At which pressure does the volume per atom of Pb (fcc) reach 28.30 Å³, within 0.08 Å³? Calculations with PBEsol in GPAW answer this. Values are available at 0, 1, 2 and 3 GPa. Other settings have no entries.

Run 1 is at 0 GPa. The result is 29.86 Å³. The value so far is too high. Since pressure lowers the volume per atom, the next run uses 2 GPa. It gives 28.76 Å³. A linear estimate from the last two runs gives about 2.8 GPa. We run at the nearest setting, 3 GPa, and get 28.30 Å³. That is within the tolerance. In total the search took three runs.